We had 11 crystals that contain mercury and wanted one with a formation energy of −2.008 eV/atom, give or take 0.080 eV/atom. Each candidate took its own PBEsol calculation in VASP 6.6.1, one after the other. The mean atomic mass of every candidate was already known and was listed as follows.

\begin{tabular}{lr}
\hline
candidate & mean atomic mass (u) \\
\hline
KHgSb (P6\_3/mmc) & 120.5 \\
Cd5HgSe4S2 (P3m1) & 95.2 \\
Sr2CdHg4Sn (R-3m) & 151.1 \\
HgPbS2 (P-4m2) & 118.0 \\
Cd4HgTe2Se3 (Cm) & 114.2 \\
ZnCd4Hg3Te8 (C2) & 133.6 \\
ZnCd2HgS4 (Pc) & 77.4 \\
Mg6HgO7 (I4/mmm) & 32.7 \\
MgCdHg4Se6 (C2) & 117.7 \\
HgSnH2O4 (Pmc2\_1) & 48.2 \\
MgAl4HgO8 (F-43m) & 32.9 \\
\hline
\end{tabular}

Earlier results for crystals that contain mercury showed that those with a higher mean atomic mass mostly had a higher formation energy. We used that to guide the choice.

1. We picked ZnCd4Hg3Te8 to start with, and it came out at −0.284 eV/atom.
2. To bring the value down, the next pick had a lower mean atomic mass. It was MgAl4HgO8, whose mean atomic mass was 32.9 u, and the result was −2.661 eV/atom.
3. Going by a straight line through the two latest results, we wanted a mean atomic mass near 60.6 u. That pointed to HgSnH2O4, with 48.2 u, which gave −1.132 eV/atom.

So this is where the search ended. From the results so far and the rule we followed, the crystal we wanted should have had a mean atomic mass between 32.9 u and 48.2 u, but none of the untried candidates fell in that range. The closest we got was MgAl4HgO8, at −2.661 eV/atom, and that was after three runs.